At which strain along [110] under uniaxial stress does B2AsN (P-4m2) have a mean nearest-neighbour distance of 1.7775 Å, within 0.0010 Å? To find out, we run r2SCAN calculations in VASP 6.6.1 at several settings. Calculations are available only at -3, -1.5, 0, +1.5 and +3 %, so the answer has to be chosen from among these settings.

Starting at 0 %, the result is 1.7833 Å. The result up to now is too high. It is known that stretching a crystal usually moves its atoms apart, so the setting should be changed in that sense, and we therefore try -3 %, obtaining 1.7710 Å. The linear estimate from the last two runs is about -1.4 %, so the next run is at the nearest available setting, -1.5 %. It gives 1.7770 Å. The result agrees with 1.7775 Å to within the tolerance, and no further runs are needed.